Goal of this workflow: a lattice parameter a of 4.7709 Å (within 0.0020 Å) for V3Pd (Pm-3n), reached by adjusting the share of V replaced by Mo. Each run is an r2SCAN+D3(BJ) calculation in the unnamed code. You can choose from 0, 4.17, 8.33 and 16.67 %. Other settings cannot be run.

We start at 16.67 % and get 4.7900 Å.

With the first run at the end of the range already too high, every remaining candidate lies on one side. The workflow picks 8.33 % and obtains 4.7712 Å.

The result falls within the tolerance, which completes the search.